The aim is to find the share of O replaced by N at which Al2O3 (C2/m) has a lattice parameter c of 5.61 Å to within 0.01 Å. Each run is a PBEsol calculation in VASP 6.6.1. The accessible settings are limited to 0, 5.56, 8.33 and 16.67 %.

Starting from 0 % gives 5.64 Å.
Too high a value from the first run, made at the outermost setting, leaves one side to search. Running 8.33 % next yields 5.59 Å.
A linear estimate from the last two points gives about 5.0 %. The closest setting available, 5.56 %, gives 5.61 Å.
This meets the target within the tolerance, which ends the search.